Tuning the volume per atom of TaC (rock salt) through the share of Ta replaced by Nb

Which share of Ta replaced by Nb brings the volume per atom of TaC (rock salt) to 11.148 Å³, give or take 0.007 Å³? The answer comes from r2SCAN calculations in the unnamed code. At present, the runs are limited to 0, 25, 50, 75 and 100 %.

The search opens with a run at 0 %, which gives 11.111 Å³. A first run at the edge of the range gave a value that was too low. Because settings remain on one side only, 25 % is tried next. It gives 11.146 Å³. With the target of 11.148 Å³ met within the tolerance, the search ends.